# Tuning the minimum direct gap of NaLaHfSnO6 (I-4) by strain along [110] under uniaxial stress

The strain along [110] under uniaxial stress giving NaLaHfSnO6 (I-4) a minimum direct gap of 3.97 eV (within 0.01 eV) is sought. Each run uses PBEsol in VASP 6.6.1. Runs are available only at -1.6, -0.8, 0, +0.8 and +1.6 %.

At 0 %: 4.02 eV. To see which way to go from a value that is too high, run at −1.6 %. It gives 4.06 eV. Estimate by straight line: +2.00 %. Next run at +1.6 %: 3.92 eV. From a linear fit to the last two runs, target near +0.46 %. Closest setting +0.8 % gives 3.97 eV. The result is close enough to 3.97 eV. Search ends.

Table of runs, in the sequence in which they were carried out:

```json
[
  {"strain (%)": 0, "minimum direct gap (eV)": 4.02},
  {"strain (%)": -1.6, "minimum direct gap (eV)": 4.06},
  {"strain (%)": 1.6, "minimum direct gap (eV)": 3.92},
  {"strain (%)": 0.8, "minimum direct gap (eV)": 3.97}
]
```